Determination of the biaxial strain in the (100) plane that gives Ga3In5Sb5P3 (Pm) a prescribed mean nearest-neighbour distance

The question considered here is at which biaxial strain in the (100) plane the mean nearest-neighbour distance of Ga3In5Sb5P3 (Pm) reaches 2.588 Å, to within 0.002 Å. It is answered by calculations with r2SCAN in VASP. Calculations can be performed only at the following settings: -1.2, 0, +1.2 and +2.4 %.

The initial run is made at -1.2 %. It gives 2.562 Å. At this stage the result is too low. It is known that stretching a crystal usually moves its atoms apart, and the search therefore moves to 0 %, where the value is 2.575 Å. A straight line through the last two runs reaches the target at about +1.2 %. The nearest available setting is +1.2 %, which gives 2.587 Å. It agrees with the target of 2.588 Å within the tolerance, which concludes the search.